Using VASP with r2SCAN, we search for the pressure that brings the mean nearest-neighbour distance of TaNbO5 (C2/m) to 1.916 Å within 0.001 Å. Calculations are available only at 0, 2, 4 and 6 GPa.

The first run, at 0 GPa, gives 1.928 Å. 2 GPa is chosen next because the value is too high and pressure usually brings the atoms closer together. This run gives 1.922 Å. Drawing a straight line through the last two results points to about 4.0 GPa. The run at 4 GPa, closest to this, gives 1.916 Å. The search is complete after three runs, since this value matches the target within the tolerance.